Target density of states near the Fermi level for CoPdO2 (R-3m): search over thickness of a film with (11-20) faces

For CoPdO2 (R-3m), we look for the thickness of a film with (11-20) faces at which the density of states near the Fermi level equals 0.534 states/eV per atom to within 0.020 states/eV per atom. Each run uses PBEsol in VASP. Calculations can be done at 4.2, 5.6, 7 and 8.4 Å only, which sets the resolution of the answer.

The search begins at 5.6 Å, which gives 0.692 states/eV per atom. The first value is too high, and one point gives no direction. The run at 8.4 Å returns 0.534 states/eV per atom. That meets the target of 0.534 states/eV per atom within the tolerance. The search ends after two runs.